Which of 12 films with (10-10) faces that contain tellurium has a work function of 4.915 eV, within a tolerance of 0.040 eV? To answer this, the work function of individual candidates is calculated in turn with PBE in GPAW.

The mean nearest-neighbour distance of each candidate is known from earlier calculations and is listed in the following table.

```
candidate         crystal structure                     film  mean nearest-neighbour distance (Å)
Pt2Te3S(10-10)                    –   14 Å, S at the surface                               2.6073
MnFeTe2(10-10)                P-3m1                   10.8 Å                               2.6018
PtTe2(10-10)              CdI2 type                    7.0 Å                               2.6647
Pt3Te4Se2(10-10)                  –  10 Å, Se at the surface                               2.6277
IrTe2(10-10)              CdI2 type                    3.4 Å                               2.5854
CoNiTe4(10-10)                P-3m1                   10.0 Å                               2.5079
Pt2Te3Se(10-10)                   –  14 Å, Se at the surface                               2.6438
PdTe2(10-10)              CdI2 type                   14.2 Å                               2.6800
TlMo3Te3(10-10)              P6_3/m                    8.4 Å                               2.8268
Pt3Te4S2(10-10)                   –   10 Å, S at the surface                               2.5599
CrTe(10-10)               NiAs type                    7.2 Å                               2.8160
InTe(10-10)               NiAs type                    7.5 Å                               3.0677
```

The choice of candidates draws on earlier results for films with (10-10) faces that contain tellurium, which indicate that a larger mean nearest-neighbour distance mostly goes together with a smaller work function.

The search begins with Pt3Te4S2(10-10), for which the calculation gives 5.689 eV.

To lower the result, a candidate with a larger mean nearest-neighbour distance is selected, namely CrTe(10-10) (2.8160 Å). It yields 4.468 eV.

The straight line defined by the last two results reaches the target at a mean nearest-neighbour distance of approximately 2.7222 Å. The next calculation is therefore made for PdTe2(10-10), whose mean nearest-neighbour distance of 2.6800 Å is closest, and gives 4.786 eV.

A straight line through the last two results places the target at a mean nearest-neighbour distance of about 2.6248 Å. Of the remaining candidates, Pt3Te4Se2(10-10) comes nearest, with 2.6277 Å, and it gives 5.246 eV.

Drawing a straight line through the two most recent results, the target corresponds to a mean nearest-neighbour distance of roughly 2.6653 Å. Among the candidates left, PtTe2(10-10), with 2.6647 Å, lies closest, and its calculation gives 4.939 eV.

The result matches the target of 4.915 eV within the tolerance, so this crystal is identified as the one sought.